This search looked for a shear modulus of 54 GPa, within 4 GPa, among 10 crystals that contain scandium. The shear modulus was computed candidate by candidate with PET-OMat-S in UPET 0.3.1.

Earlier calculations had already given the formation energy for every candidate. These values are shown in the table.

\begin{tabular}{lrr}
\hline
candidate & structure & formation energy (eV/atom) \\
\hline
Y2Sc3AlN6 & Cm & -1.6718 \\
YSc2GaN4 & Pmmm & -1.3680 \\
SrScGa8 & C2/m & -0.3056 \\
Sc3Al3Ga2Pt & P-62m & -0.8295 \\
NaLi6Sc & R-3m & 0.1417 \\
Y6ScInN8 & C2/m & -1.5360 \\
ScZr2HfN & Cmc2\_1 & -0.7322 \\
Sc6Al4GaInN12 & P-1 & -1.2991 \\
ScTl3C3 & P6\_3/mmc & 1.0487 \\
YSc3In4N8 & P3m1 & -0.8176 \\
\hline
\end{tabular}

The search drew on earlier results for crystals that contain scandium, in which a higher formation energy mostly coincided with a lower shear modulus.

For SrScGa8, the first candidate, the result was 20 GPa. The result lay below the target. The next candidate, Sc3Al3Ga2Pt, had a lower formation energy (−0.8295 eV/atom) and gave 69 GPa. Linear estimate of the formation energy at the target: about −0.6691 eV/atom. Nearest remaining candidate: ScZr2HfN (−0.7322 eV/atom). Result: 57 GPa. This crystal met the target, so the search stopped here.